For Y2O3 (R-3c), we look for the biaxial strain in the (11-20) plane that brings the minimum direct gap to 6.943 eV, allowing a tolerance of 0.005 eV. Each run is a calculation with PBE0@PBE in GPAW. The crystal structures were relaxed beforehand with PBE. We should keep in mind that runs can only be made at the following settings: -2.4, -1.6, -0.8 and 0 %.

Starting at 0 %, we find 6.968 eV. With the first run at one end of the range and its value too high, there is only one direction left to search. -1.6 % comes next and yields 6.912 eV.

A linear estimate from the last two runs puts the target at roughly -0.71 %. The nearest setting is -0.8 %, which gives 6.945 eV. The run at -0.8 % gives 6.945 eV, close enough to 6.943 eV, and the search ends after three runs.